Finding the right pressure for a chosen lattice parameter a in Ti3VSi2Ge2 (Pmmm)

We look for the pressure that gives Ti3VSi2Ge2 (Pmmm) a lattice parameter a of 3.56 Å, within 0.01 Å. Each run is a PBE calculation in the unnamed plane-wave code. Runs were possible at a fixed set of settings only. These were 0, 4, 8 and 12 GPa.

The search begins at 0 GPa, with a result of 3.59 Å.

The search tries 8 GPa next and gets 3.53 Å. The reason for this choice is simple. The value was too high, and pressure usually shortens the lattice parameters.

Fitting a straight line to the last two runs gives about 4.0 GPa. So the next run is at 4 GPa. It gives 3.56 Å.

That meets the target of 3.56 Å, so the search is over.